### Searching crystals of three elements for a wanted net spin moment per atom

Which of 11 crystals of three elements has a net spin moment per atom of 1.089 μB, within 0.050 μB? The net spin moment per atom is calculated with PBE in CP2K 2026.2, one candidate at a time. For each candidate, the mean nearest-neighbour distance was obtained in earlier calculations. The values are collected here.

| candidate | structure | mean nearest-neighbour distance (Å) |
|---|---|---|
| NbVO4 | P-4m2 | 1.98 |
| Fe2PdPt | I4/mmm | 2.69 |
| MgMnSe2 | P-4m2 | 2.57 |
| MnCdO2 | P4/mmm | 2.32 |
| MnFeNi6 | P4/mmm | 2.51 |
| VIr3O8 | C2/m | 1.95 |
| MnGaPt2 | Heusler | 2.70 |
| ScFeO3 | R32 | 2.03 |
| Ta2CrN3 | P-62m | 2.00 |
| Li2MnSn | Heusler | 2.82 |
| FeNiB | Fmmm | 2.14 |

Among crystals of three elements, earlier results show that a larger mean nearest-neighbour distance mostly goes with a larger net spin moment per atom. We use this to choose the next candidate.

We start with MgMnSe2. Its net spin moment per atom comes out as 0.000 μB. That is too low, so the next candidate should have a larger mean nearest-neighbour distance: Li2MnSn, with 2.82 Å. It gives 1.094 μB. That is within the tolerance, so this crystal is the answer, found after two runs.